The goal is a volume per atom of 22.40 Å³, within 0.03 Å³, for CsZn4P3 (P4/mmm), and the setting we vary is the strain along [001] under uniaxial stress. All runs use MACE-MPA-0 in MACE 0.3.16. Runs are only possible at the following settings: -1.2, 0, +1.2 and +2.4 %.

The search begins at 0 %, where the value is 22.22 Å³. Our current value is too low. Physics points the way here: stretching a crystal usually gives it more volume. Following that, we moved to +2.4 % and obtained 22.55 Å³.

Fitting a straight line through the two most recent results gives about +1.3 %, and the nearest setting, +1.2 %, yields 22.39 Å³. This lies within the tolerance of the target, so the search ends here, after three runs.